The aim is a volume per atom of 8.517 Å³ (tolerance 0.010 Å³) for LiNiO2 (P4/mmm), to be reached by adjusting the biaxial strain in the (110) plane. All runs are carried out with SevenNet at the SevenNet-0 level. Calculations are available only at the settings -0.75, 0, +0.75 and +1.5 %.

The search is begun at 0 %, where 8.458 Å³ is found.

A value that is too low has been obtained up to this point. Given that stretching a crystal usually gives it more volume, the next run is made at +0.75 %. The result is 8.521 Å³.

The tolerance is met, and no further runs are needed. In all, two runs were made.

Interpolating between the runs, a value of exactly 8.517 Å³ is expected at about +0.702 %.